The question is which biaxial strain in the (001) plane gives Ga2SbAs (P-4m2) a mean nearest-neighbour distance of 2.488 Å, to within 0.002 Å. I answered it with LDA calculations in VASP. Runs are only available at -2.4, -1.2, 0, +1.2 and +2.4 %.

The first run, at 0 %, gives 2.501 Å. So far the result is too high. Because stretching a crystal usually moves its atoms apart, the setting moves to -1.2 %, which gives 2.489 Å. That is within the tolerance, so the search stops here.